# The biaxial strain in the (001) plane needed for a set in-plane stress of NbW3CN3 (Cm)

Goal: the biaxial strain in the (001) plane at which NbW3CN3 (Cm) has an in-plane stress of -16.6 GPa, within 2.0 GPa. Calculations with MACE-MPA-0 in MACE. Settings other than -3, -1.5, +1.5 and +3 % cannot be run.

First run at +1.5 %: 9.7 GPa. Value too high. Because more stretching needs more tensile stress, the search moves to -1.5 %. Result: -10.8 GPa. A straight line through the last two runs reaches the target near -2.3 %. The nearest available setting is -3 %, which gives -22.0 GPa. The search ends with no setting in tolerance. The results for the neighbouring settings -3 % and -1.5 % bracket the target of -16.6 GPa. -3 % comes closest, at -22.0 GPa. Interpolating linearly between them gives about -2.3 %.